**Which of the films with (10-10) faces has the wanted work function**

We are looking for a crystal among 13 films with (10-10) faces whose work function is 4.49 eV, give or take 0.08 eV. Each candidate is calculated separately with PBE in SIESTA.

We start from the mean nearest-neighbour distance of each candidate, which earlier calculations provide. The table shows the values.

| candidate | crystal structure | film | mean nearest-neighbour distance (Å) |
|---|---|---|---|
| ZrHf(10-10) | R-3m | 5.4 Å | 2.98 |
| Ta3W2N5(10-10) | – | 8 Å, W at the surface | 2.07 |
| Pt3Pb2Bi(10-10) | – | 11 Å, Bi at the surface | 2.81 |
| WMoGe2(10-10) | – | 8 Å, Ge at the surface | 2.52 |
| LiAuSn(10-10) | P6_3/mmc | 12.3 Å | 2.83 |
| Ta3Nb2N5(10-10) | – | 8 Å, Nb at the surface | 2.09 |
| ZnAl2(10-10) | CdI2 type | 12.1 Å | 2.73 |
| Ru(10-10) | – | 12 Å, Ru at the surface | 2.64 |
| AuSn(10-10) | NiAs type | 7.6 Å | 2.84 |
| IrRu4(10-10) | – | 12 Å, Ir at the surface | 2.64 |
| PtRh(10-10) | R-3m | 4.7 Å | 2.60 |
| CaMg2(10-10) | – | 11 Å, Ca at the surface | 3.22 |
| SrMgIn(10-10) | – | 9 Å, Mg at the surface | 3.23 |

Among films with (10-10) faces, a larger mean nearest-neighbour distance mostly goes with a smaller work function, according to earlier results. That helps us decide which candidate to try. The search begins with SrMgIn(10-10). Its work function is 2.93 eV. To bring the result up, we choose PtRh(10-10), whose mean nearest-neighbour distance of 2.60 Å is smaller. Its result is 5.24 eV. Drawing a straight line through the last two points, we expect the target near a mean nearest-neighbour distance of 2.80 Å. We pick Pt3Pb2Bi(10-10) (2.81 Å), the nearest remaining, and get 4.06 eV. From a straight line through the last two results, the target should sit at a mean nearest-neighbour distance of about 2.73 Å. ZnAl2(10-10), with 2.73 Å, is the nearest remaining candidate and gives 4.04 eV. The result for ZnAl2(10-10) breaks the rule of thumb, a reminder that the mean nearest-neighbour distance is not the only factor. The search continues. Since the result is too low, the next candidate should have a smaller mean nearest-neighbour distance. We take Ru(10-10) (2.64 Å) and get 4.54 eV. This crystal meets the target of 4.49 eV within the tolerance, so we stop after five runs.